The goal is the biaxial strain in the (0001) plane that brings the band gap of Al2SeS (R3m) to 1.32 eV, with a tolerance of 0.01 eV. The runs use PBE+D3(BJ) in VASP. The available runs cover -1.2, 0, +1.2 and +2.4 % and no other settings.

We start at 0 % and obtain 1.24 eV. The value lies below the target. A single run gives no direction, so we try +2.4 % next and obtain 1.10 eV. The last two runs, joined by a straight line, point to roughly −1.4 %. At −1.2 %, the nearest available setting, the result is 1.32 eV. That is within the tolerance, which ends the search after three runs.

The table below lists all runs described above in the order in which they were made.

\begin{tabular}{lr}
\hline
strain (\%) & band gap (eV) \\
\hline
0 & 1.24 \\
2.4 & 1.10 \\
-1.2 & 1.32 \\
\hline
\end{tabular}